## Locating the strain along [001] under uniaxial stress that yields the required uniaxial stress in Al2Ga2GeO8 (C2/m)

The aim is to find the strain along [001] under uniaxial stress at which the uniaxial stress of Al2Ga2GeO8 (C2/m) reaches 2.44 GPa, to within 0.50 GPa. This is determined from calculations with MACE-MPA-0+D3(BJ) in MACE. Results can only be obtained for -2.4, -1.2, +1.2 and +2.4 %.

A first run at -1.2 % yields -2.69 GPa. At this stage the result is too low. It is known that more stretching needs more tensile stress, so the search moved to +2.4 %, which gave 5.27 GPa. The last two runs, joined by a straight line, reach the target at approximately +1.1 %. The next run is therefore at +1.2 %, which gives 2.66 GPa. The run at +1.2 % gives 2.66 GPa, which meets the target of 2.44 GPa. This took three runs in all.